Finding a chosen formation energy among crystals of space group Pm that contain nitrogen

Using VASP with PBEsol, candidates among 8 crystals of space group Pm that contain nitrogen are calculated one by one until one has a formation energy of -1.32 eV/atom, within 0.03 eV/atom.

Each candidate already has a calculated mean nearest-neighbour distance. These are:

```
candidate      mean nearest-neighbour distance (Å)
Zr2CN                                        2.295
BaSnC2S2N2Cl2                                1.900
Nb2WCN2                                      2.074
Y3Al3Ga2N8                                   1.962
V2WCN2                                       1.951
Sr3CaBr2N2                                   2.683
ZrHfTi4N6                                    2.134
HfMoCN                                       2.082
```

Choice of candidate uses a trend from earlier results: among crystals of space group Pm that contain nitrogen, those with a larger mean nearest-neighbour distance mostly have a lower formation energy. First candidate: Sr3CaBr2N2, with a formation energy of -1.45 eV/atom. The result lies below the target. The next candidate therefore has a smaller mean nearest-neighbour distance: Zr2CN, at 2.295 Å, which gives -1.33 eV/atom. Close enough to -1.32 eV/atom, so this crystal is the answer. Stopped after two runs.